**How to find the biaxial strain in the (001) plane that gives Si3Ge3C2 (Pmm2) a wanted density**

At which biaxial strain in the (001) plane does the density of Si3Ge3C2 (Pmm2) reach 4.276 g/cm³, within 0.008 g/cm³? We answer this with calculations using PBEsol in GPAW 26.7.0. Runs are available at 0, +1.2, +2.4 and +3.6 % and at no other settings.

A first calculation at +2.4 % yields 4.228 g/cm³. The value so far is too low. We know that stretching a crystal usually lowers its density, so the next setting to try is +1.2 %. It gives 4.278 g/cm³. That is within the tolerance, and no further runs are needed.